Using PW91 in FLEUR, we calculate the density of states near the Fermi level of SiC (rock salt) at several settings of the thickness of a film with (001) faces, looking for the one that gives 0.53 states/eV per atom within 0.02 states/eV per atom. The geometry of each crystal comes from an earlier relaxation with PBE, a separate method. Runs are available at 4.1, 8.1, 12.2 and 16.2 Å and at no other settings.

Starting at 12.2 Å, the calculation returns 0.24 states/eV per atom. This falls short of the target. To find out which way to move, we make a second run at 16.2 Å, which gives 0.22 states/eV per atom.

Wrong way. The next run goes to the other side, at 4.1 Å, and yields 0.53 states/eV per atom. That result is close enough to 0.53 states/eV per atom, and we can stop.